# Finding the biaxial strain in the (110) plane that gives RbTiCuN2 (P-4m2) the wanted minimum direct gap

The task is to find out at which biaxial strain in the (110) plane the minimum direct gap of RbTiCuN2 (P-4m2) equals 1.13 eV, within 0.01 eV, using calculations with PBEsol in GPAW 26.7.0. Only the settings -1.6, -0.8, 0, +0.8 and +1.6 % can be used for the runs, so we have to pick from this list.

The first run, at 0 %, gives 1.22 eV. That is too high, and one run alone does not tell us which way to go, so we make a second run at -0.8 %. It gives 1.25 eV. A linear estimate based on the last two runs points to about +2.40 %. At +1.6 %, the nearest available setting, the result is 1.13 eV. That is close enough to the target of 1.13 eV, so the search stops here after three runs.